We look for the biaxial strain in the (111) plane that brings the phonon-limited electron mobility at 300 K normal to the strained plane of HfPtSi (half-Heusler) to 61 cm²/(V s) within 1 cm²/(V s), calculating with PBEsol in Quantum ESPRESSO 7.5. Mobilities combine HSE06 bands (VASP) with GGA electron–phonon couplings (Quantum ESPRESSO). We can perform runs at -1.5, -0.75, 0, +0.75 and +1.5 %, but at no other settings.

At -1.5 %, the starting point, the calculation gives 64 cm²/(V s). The value obtained at the extreme setting used first is too high. This leaves only the settings on one side to be examined, beginning with 0 %, for which the calculation gives 57 cm²/(V s). A straight line through the last two runs reaches the target at about -0.86 %. The nearest available setting is -0.75 %, which gives 61 cm²/(V s). That is within the tolerance, and no further run is needed.